Calculations with PBE in VASP 6.6.1 are used to find the biaxial strain in the (001) plane at which SnSiO4 (P-42_1m) has a band gap of 1.785 eV, within 0.007 eV. Calculations can be performed at -0.75, 0, +0.75 and +1.5 % only.

Starting at +0.75 %, the run returns 1.682 eV. This is too low, and one run does not show which way to go. A second run at 0 % gives 1.732 eV. The last two runs define a straight line that meets the target at about -0.79 %. The nearest possible setting, -0.75 %, yields 1.788 eV. With this result inside the tolerance, the workflow finishes after three runs.